To identify a crystal with a band gap of 1.301 eV (tolerance 0.020 eV) among 8 crystals of space group P6_3/mmc, PBEsol0 calculations were run in PySCF 2.15.1 for one candidate at a time. All crystal structures had been relaxed with PBE+D3(BJ) before these calculations. The following table gives the mean atomic mass of each candidate, which was available beforehand.

| candidate | mean atomic mass (u) |
|---|---|
| MoSe2 | 84.6 |
| WSe2 | 113.9 |
| GeC | 42.3 |
| InSe | 96.9 |
| SiC | 20.0 |
| InTe | 121.2 |
| WS2 | 82.7 |
| InS | 73.4 |

Earlier results for crystals of space group P6_3/mmc had shown a tendency for those with a higher mean atomic mass to have a smaller band gap, and the search made use of this. The initial candidate, WSe2, gave a band gap of 1.969 eV. As the last result was too high, the search moved to a higher mean atomic mass and took InTe (121.2 u), giving 1.307 eV. At 1.307 eV, the value for InTe satisfied the target.